At which biaxial strain in the (001) plane does the density of states near the Fermi level of ScZrTaV (Pmm2) come to 1.07 states/eV per atom, within 0.01 states/eV per atom? The question is addressed by calculations with r2SCAN, carried out in Quantum ESPRESSO 7.5. The calculations start from structures previously relaxed with PBEsol. Calculations are available only at 0, +0.75, +1.5 and +2.25 %, so the question can be answered only for these settings.

At 0 %, the initial calculation yields 0.96 states/eV per atom. Because the opening run at the extreme end of the range already produced a value below the target, the search could move in one direction only. At +0.75 % the result was 0.99 states/eV per atom. According to a linear estimate from the last two runs, the target lies at about +2.75 %. A run at the nearest available setting, +2.25 %, gives 1.07 states/eV per atom. This lies within the tolerance, and the search ends.